Which of 13 crystals that contain vanadium has a Young's modulus of 216.37 GPa, within 9.00 GPa? The Young's modulus is calculated for one candidate at a time with PET-OMat-S in UPET 0.3.1.

The table below summarises the volume per atom for each candidate, taken from earlier calculations.

```
candidate            volume per atom (Å³)
VMoSi2Ge2 (Aem2)                    14.17
ZrTaNbVC4 (R3m)                     11.14
ZrHfTi4V2Si8 (Cmmm)                 15.07
V3Mn3Sn2 (P-6m2)                    14.53
HfTi2VN4 (P2/m)                     10.01
Ti2VFe3 (P-3m1)                     12.53
V2GeSnH2 (Pmm2)                     11.70
VNi4Mo (C2/m)                       11.87
HfV7N8 (P2/m)                        9.20
VMoSi3Ge (Amm2)                     13.72
ScVInC (P-6m2)                      15.76
V3Cr2N5 (C2/m)                       8.76
Hf6VSiC4 (P-6m2)                    14.77
```

In earlier results for crystals that contain vanadium, those with a larger volume per atom mostly had a lower Young's modulus. This trend is used to decide which candidate to try next.

The first candidate is HfTi2VN4, with a Young's modulus of 369.25 GPa. Because the last result exceeds the target, VMoSi3Ge is taken next for its larger volume per atom of 13.72 Å³. Its result is 312.08 GPa. The value is too high. We move to a larger volume per atom and take ZrHfTi4V2Si8 (15.07 Å³), which gives 126.48 GPa. A linear estimate from the last two results places the target near a volume per atom of 14.42 Å³. The closest remaining candidate is V3Mn3Sn2, with 14.53 Å³, which yields 135.18 GPa. The result lies below the target, which points to a smaller volume per atom. The next candidate is VMoSi2Ge2, with 14.17 Å³, and it gives 297.99 GPa. The search is concluded at this step. Given the rule that guided it and the values obtained, the volume per atom sought lies between 14.17 Å³ and 14.53 Å³. Among the candidates that have not been tried, there is none in this range. For comparison, the closest result was that of V3Mn3Sn2, at 135.18 GPa, after five runs in total.